## Screening crystals that contain germanium by minimum direct gap

The task: find one of 12 crystals that contain germanium whose minimum direct gap is 5.39 eV, within 0.20 eV. We calculate candidates one by one with TASK in GPAW. Before these calculations we relax all structures with r2SCAN. The mean atomic mass needs no new calculation. The table shows it for each candidate.

| candidate | mean atomic mass (u) |
|---|---|
| TiGeO4 (Pnc2) | 31 |
| SiGe (Pmna) | 50 |
| HfGeO4 (P4/nbm) | 53 |
| Si2Ge4SnPb (I-4) | 84 |
| SiGe3O8 (Cmmm) | 31 |
| Zn2GeSnO6 (R3) | 42 |
| Ca2SiGeN4 (I-4) | 30 |
| Ge8Te3Se2S3 (C2/m) | 76 |
| MgHfCdGeO6 (R3) | 48 |
| Sc2GeTe2Se2 (I-4m2) | 82 |
| Fe2Ge3 (P-4c2) | 66 |
| GeN2 (Pa-3) | 34 |

Among crystals that contain germanium, a higher mean atomic mass mostly goes with a smaller minimum direct gap, as earlier results show. This guides our next pick.

We start with Sc2GeTe2Se2. The result is 1.28 eV. Too low. Zn2GeSnO6 has a lower mean atomic mass, 42 u. Its result is 2.89 eV. The value falls short. We choose TiGeO4, whose mean atomic mass of 31 u is lower. The calculation yields 3.58 eV. Below the target. Next comes Ca2SiGeN4, with a lower mean atomic mass of 30 u. It gives 5.43 eV. So this crystal is the one we want. The search ends.